The aim is to establish, by r2SCAN calculations in VASP 6.6.1, the biaxial strain in the (010) plane at which the mean nearest-neighbour distance of W3MoSi7Ge (Amm2) equals 2.558 Å to within 0.006 Å. For this study, calculations are possible at -3, -1.5, 0, +1.5 and +3 % and at no other setting.

At 0 % the result is 2.590 Å. The value so far is too high. Since stretching a crystal usually moves its atoms apart, the next setting is -3 %, on the side this indicates. It gives 2.520 Å. A straight line through the last two runs reaches the target at about -1.4 %. The nearest available setting is -1.5 %, which gives 2.556 Å. This meets the target of 2.558 Å within tolerance. The search is complete after three runs.